### Screening crystals of three elements for a specified effective electron mass

The aim here is to identify, among 8 crystals of three elements, a crystal whose effective electron mass equals 0.35 mₑ within 0.02 mₑ. Candidates are calculated one after another with PBEsol in GPAW 26.7.0. Earlier calculations provide the minimum direct gap for every candidate, as given in the following table.

| candidate | minimum direct gap (eV) |
|---|---|
| MgMoN2 (P6_3/mmc) | 1.6 |
| Mg4GeBr4 (P-43m) | 0.6 |
| YAlO3 (cubic perovskite) | 3.4 |
| CsBiTe2 (R-3m) | 1.2 |
| SiCO4 (P6_3mc) | 5.8 |
| ScIn2N3 (P-3m1) | 1.2 |
| AlAsO4 (P-42_1m) | 1.8 |
| AlInS3 (R-3) | 1.7 |

Previous results for crystals of three elements indicate that the effective electron mass is mostly larger where the minimum direct gap is larger. This relation informs the selection. The search begins with AlInS3, whose effective electron mass is calculated to be 0.14 mₑ. This result is too low, so a crystal with a larger minimum direct gap is taken next: YAlO3, with a minimum direct gap of 3.4 eV. It gives 0.44 mₑ. Since the value exceeds the target, the next candidate should have a smaller minimum direct gap. The choice falls on AlAsO4 (1.8 eV), which gives 0.34 mₑ. With this value, the crystal meets the target of 0.35 mₑ and the search is complete after three runs.